Which of 10 crystals of space group F-43m that contain tin has a maximum zone-centre phonon frequency without LO shift of 275.5 cm⁻¹, within 4.0 cm⁻¹? The maximum zone-centre phonon frequency without LO shift is calculated with r2SCAN in GPAW for one candidate at a time. For each candidate, the mean nearest-neighbour distance is known from earlier calculations and is given below.

```
candidate  mean nearest-neighbour distance (Å)
LiCdPtSn                                  2.84
Sc2CuSn                                   2.96
LiMgPdSn                                  2.80
LiMgAuSn                                  2.87
LiCdAuSn                                  2.92
Li2AuSn                                   2.81
LiMgPtSn                                  2.79
LiMgAgSn                                  2.90
Li2AgSn                                   2.84
Li2CuSn                                   2.72
```

Within crystals of space group F-43m that contain tin, earlier results link a larger mean nearest-neighbour distance to a smaller value of maximum zone-centre phonon frequency without LO shift in most cases. The candidates are chosen accordingly.

1. The calculation for Li2AgSn, taken first, yields 333.8 cm⁻¹.
2. This result is too high, so the next candidate has a larger mean nearest-neighbour distance: LiCdAuSn, with 2.92 Å. It gives 251.2 cm⁻¹.
3. A linear estimate from the last two results puts the target near a mean nearest-neighbour distance of 2.90 Å. The nearest remaining candidate is LiMgAgSn (2.90 Å), which yields 303.7 cm⁻¹.

The search ends without a match. According to the results obtained and the rule guiding the search, the wanted crystal should have a mean nearest-neighbour distance between 2.90 Å and 2.92 Å, yet no candidate still untried falls in this range. The nearest value, 251.2 cm⁻¹, belongs to LiCdAuSn.